Of 11 crystals that contain zirconium, which reaches a density of states near the Fermi level of 0.89 states/eV per atom, within 0.03 states/eV per atom? Calculations with PBE in VASP answer this, one candidate at a time.

The volume per atom of each candidate, known from earlier calculations, is listed below.

```
candidate,structure,volume per atom (Å³)
Sc2Zr3Al3,Amm2,20.80
ZrNb2CrN4,Cm,10.79
YZrS2,R-3m,19.38
ZrHf2NiSi4,Pm,16.64
ZrNbSnO6,P3m1,11.42
ZrTaF6,Fm-3m,18.24
ZrNbPb2O6,I4mm,14.31
Cs2ZrAsP,Immm,41.55
ZrAl2,P6/mmm,18.14
ZrSi,Cmmm,18.21
ZrVMo2,P2/m,16.58
```

Within crystals that contain zirconium, earlier results show volume per atom and density of states near the Fermi level mostly rising together, a larger volume per atom with a higher density of states near the Fermi level. This guides the search.

Starting with YZrS2 gives a density of states near the Fermi level of 0.48 states/eV per atom.

The result lies below the target, so Sc2Zr3Al3 is tried next, as its volume per atom is larger (20.80 Å³). It gives 0.88 states/eV per atom.

That is close enough to the target, and this crystal is the one looked for.